## Crystals of space group P3m1 that contain sulfur: a search by lattice parameter a

Using PBE in SIESTA, I calculate the lattice parameter a of 12 crystals of space group P3m1 that contain sulfur one by one until one comes to 4.12 Å, within 0.03 Å. I list the known mean atomic mass for each candidate here.

<table>
<tr><th>candidate</th><th>mean atomic mass (u)</th></tr>
<tr><td>Zn6TeSeS4</td><td>61</td></tr>
<tr><td>ScCuS2</td><td>43</td></tr>
<tr><td>Zn3Cd3Se2S4</td><td>68</td></tr>
<tr><td>MgCdSeS</td><td>62</td></tr>
<tr><td>CdHg2Te2S</td><td>133</td></tr>
<tr><td>ZnCdHg4Te4S2</td><td>130</td></tr>
<tr><td>Be3CdSe2S2</td><td>45</td></tr>
<tr><td>Zn3HgS4</td><td>66</td></tr>
<tr><td>Zn2Hg2SeS3</td><td>88</td></tr>
<tr><td>Hg4SeS3</td><td>122</td></tr>
<tr><td>Zn3CdSe2S2</td><td>66</td></tr>
<tr><td>Mg2Pb4SeS5</td><td>93</td></tr>
</table>

In earlier results for crystals of space group P3m1 that contain sulfur, the mean atomic mass and the lattice parameter a mostly rise together: a higher mean atomic mass usually means a larger lattice parameter a. I let this guide the search.

I begin the search with Zn6TeSeS4 and obtain 3.96 Å. Too low. The next candidate should have a higher mean atomic mass, so I pick Zn2Hg2SeS3 (88 u), which gives 4.08 Å. The last two results, joined by a straight line, point to a mean atomic mass of about 97 u. I pick Mg2Pb4SeS5, the nearest remaining candidate with 93 u, which gives 4.31 Å. After three runs, I have not found the crystal I am looking for. The results so far and the rule that guided the search put its mean atomic mass between 88 u and 93 u, but none of the candidates I have not yet tried falls in that range. The closest result was for Zn2Hg2SeS3, at 4.08 Å.